## Determination of the biaxial strain in the (10-10) plane that yields a prescribed density in YSc4N5 (R-3m)

At which biaxial strain in the (10-10) plane does the density of YSc4N5 (R-3m) come to 4.688 g/cm³, within 0.010 g/cm³? This is determined below with PET-MAD-S 1.6 in UPET 0.3.1. The settings considered here are restricted to -1.6, -0.8, 0, +0.8 and +1.6 %.

A first calculation at +1.6 % gives 4.603 g/cm³. It is known that stretching a crystal usually lowers its density. With the current value too low, the calculation was therefore repeated at 0 %, which yielded 4.722 g/cm³. A linear estimate from the last two runs places the target near +0.46 %. The closest setting available is +0.8 %, and it yields 4.662 g/cm³. Between the neighbouring settings 0 % and +0.8 %, the computed values pass the target of 4.688 g/cm³, but neither is within the tolerance. The smallest deviation is found for +0.8 %, at 4.662 g/cm³. Interpolating linearly between the two gives an estimate of about +0.45 % for the target.